This search looks for a crystal with a surface energy of 1.6 J/m², within 0.1 J/m², among 15 films with (010) faces. Each candidate is calculated separately with r2SCAN as implemented in VASP 6.6.1. Earlier calculations give the following values of mean nearest-neighbour distance for the candidates.

| candidate | crystal structure | film | mean nearest-neighbour distance (Å) |
|---|---|---|---|
| Y2Si2O7(010) | P2_1/c | 16.2 Å | 1.7349 |
| TiO2(010) | Pbcn | 8.4 Å | 1.8431 |
| Cd5HgS6(010) | Cm | 12.6 Å | 2.5021 |
| HfTiN(010) | Cmmm | 14.9 Å | 2.1281 |
| AlIn2As3(010) | Imm2 | 6.3 Å | 2.5392 |
| HfO2(010) | P2_1/c | 5.2 Å | 1.9622 |
| SiGeO4(010) | Cmmm | 6.1 Å | 1.7711 |
| AlIn2Sb2As(010) | Imm2 | 13.2 Å | 2.6357 |
| Al4GaSb4As(010) | Cm | 4.3 Å | 2.5296 |
| OsP2(010) | Pnnm | 11.8 Å | 2.2510 |
| YNiC2(010) | Amm2 | 6.7 Å | 1.7942 |
| ZrGeO4(010) | Cmmm | 13.4 Å | 1.9245 |
| GaAlAs2(010) | Cm | 6.0 Å | 2.4292 |
| SnSiO4(010) | P2_12_12 | 9.8 Å | 1.7588 |
| Al5GaSb6(010) | Cm | 6.6 Å | 2.6656 |

Within films with (010) faces, earlier results associate a larger mean nearest-neighbour distance mostly with a lower surface energy, which guides the choice. The search begins with AlIn2As3(010), which gives 0.7 J/m². This is below the target, so a crystal with a smaller mean nearest-neighbour distance is taken next: HfTiN(010), with a mean nearest-neighbour distance of 2.1281 Å. It gives 2.8 J/m². A straight line through the last two results places the target at a mean nearest-neighbour distance of about 2.3630 Å. Of the remaining candidates, GaAlAs2(010) comes closest, at 2.4292 Å, and gives 0.8 J/m². A linear estimate from the last two results puts the target near a mean nearest-neighbour distance of 2.3088 Å. The nearest remaining candidate is OsP2(010) (2.2510 Å), which yields 2.0 J/m². The search ends without a match. Given the results so far and the rule that guided the search, the wanted crystal should have a mean nearest-neighbour distance between 2.2510 Å and 2.4292 Å, yet none of the untried candidates falls in that interval. The closest result was that of OsP2(010), at 2.0 J/m².